Tuning the mean nearest-neighbour distance of TiN (rock salt) by share of Ti replaced by In

For TiN (rock salt), the question is which share of Ti replaced by In gives a mean nearest-neighbour distance of 2.3118 Å within 0.0070 Å. Each run is a PBEsol calculation in VASP 6.6.1. The entries for this crystal cover 0, 25, 50, 75 and 100 % and no other settings.

The search begins at 25 % with a result of 2.1691 Å. Too low so far. A second run at 50 % fixes the direction and gives 2.2035 Å. Since the last step fell short in the right direction, the search moves on to 75 %. The result is 2.2876 Å. The change was in the right direction but too small. A run further on, at 100 %, gives 2.3249 Å. No available setting meets the target. The neighbouring settings 75 % and 100 % bracket 2.3118 Å, yet both results fall outside the tolerance. Setting 100 % comes closest with 2.3249 Å, and linear interpolation places the target near 91 %.